Which of 11 crystals of three elements has a transverse speed of sound of 3.3 km/s, within 0.1 km/s? We answer this by calculating one candidate at a time with PET-OMat-S in UPET 0.3.1. The following table gives the known mean atomic mass of the candidates.

| candidate | structure | mean atomic mass (u) |
|---|---|---|
| Nb2Co9W | R3m | 75 |
| CrW2O9 | P4/mmm | 47 |
| TaVC2 | I4_1/amd | 64 |
| Sc7InN8 | R-3m | 34 |
| Fe2PtRu | P4/mmm | 102 |
| YTiFe4 | F-43m | 60 |
| ZrTaC | P3m1 | 95 |
| Be3BiN | Pmmm | 50 |
| Zr2RuN3 | P-3m1 | 54 |
| DyFePd4 | P-6m2 | 107 |
| TiW3Si8 | Immm | 69 |

Previous results for crystals of three elements suggest a rule we can use here: a higher mean atomic mass mostly comes with a lower transverse speed of sound. We pick candidates accordingly.

Run 1: TiW3Si8, which gives 4.2 km/s. Too high. The next candidate should have a higher mean atomic mass, so we take Fe2PtRu, whose mean atomic mass is 102 u. Result: 2.7 km/s. Linear estimate from the last two points: a mean atomic mass of about 89 u. The closest remaining candidate is ZrTaC, at 95 u, and it yields 2.7 km/s. The value falls short of the target. A candidate with a lower mean atomic mass is Nb2Co9W (75 u), and its result is 3.3 km/s. The search is complete: this is the crystal we were after, found after four runs.